**The shear strain between [11-20] and [1-100] at which Mg2NCl (R-3m) reaches the wanted mean nearest-neighbour distance**

Our aim was to tune the shear strain between [11-20] and [1-100] until the mean nearest-neighbour distance of Mg2NCl (R-3m) came within 0.002 Å of 2.252 Å. All runs were done in CP2K 2026.2 with LDA. Our choice was restricted to the settings we could actually run, which were 0, +1.5, +3 and +4.5 %.

The first run, at +1.5 %, gives 2.273 Å. This is higher than we want, and we need a second point to see which way to go. At 0 % we get 2.285 Å.

From a straight line through the last two runs we expect the target at about +4.1 %. The nearest setting is +4.5 %, giving 2.252 Å. That lies within the tolerance of the target, so no more runs are needed.